Consider 15 crystals of three elements. Using PBE in VASP 6.6.1, we calculate the transverse speed of sound candidate by candidate until one reaches 2.77 km/s within 0.10 km/s. Earlier calculations give the volume per atom of each candidate, as listed in the table below.

| candidate | volume per atom (Å³) |
|---|---|
| TaNiSi (half-Heusler) | 15.173 |
| Al4AsP3 (Amm2) | 21.497 |
| TaWMo2 (P2/m) | 16.428 |
| GaInAs2 (P-4m2) | 26.622 |
| LiAgF2 (P3m1) | 13.425 |
| K8SeS3 (Pm-3m) | 35.696 |
| Zr3HfO8 (P2) | 12.655 |
| ZnGeAs2 (P-4m2) | 23.523 |
| Si3GeO8 (Cmmm) | 8.449 |
| ZnSiO3 (C2/m) | 9.839 |
| ZrGeO4 (Pmn2_1) | 11.425 |
| Al5GaN6 (P31m) | 10.818 |
| Al3NiAg2 (P4/mmm) | 15.097 |
| LiZnAs (half-Heusler) | 17.751 |
| Al5AuS8 (F-43m) | 18.732 |

For crystals of three elements, earlier results indicate that volume per atom and transverse speed of sound mostly run against each other. A larger volume per atom tends to mean a smaller value of transverse speed of sound, and we let this steer the search.

First we calculate ZnSiO3 and obtain a transverse speed of sound of 3.55 km/s. We are above the target and therefore move to a larger volume per atom. For TaNiSi, at 15.173 Å³, we find 2.70 km/s. This is the crystal we were looking for, and it took two runs to find it.